### The biaxial strain in the (0001) plane at which TaN (WC type) reaches a given volume per atom

We seek the biaxial strain in the (0001) plane at which TaN (WC type) has a volume per atom of 9.89 Å³, to within 0.04 Å³, and determine it with PBEsol calculations in GPAW 26.7.0. For this question the available settings are -4.5, -3, -1.5 and 0 %, and the answer must be drawn from among them.

The search starts at 0 %, where the calculation gives 10.65 Å³. It helps here to recall that stretching a crystal usually gives it more volume. The value obtained so far is too high, so the next run uses -1.5 %, on the side this indicates, and yields 10.40 Å³. The last two runs, joined by a straight line, point to roughly -4.6 %. At -4.5 %, the nearest available setting, the result is 9.90 Å³. The target of 9.89 Å³ is thus met within the tolerance, and the search ends.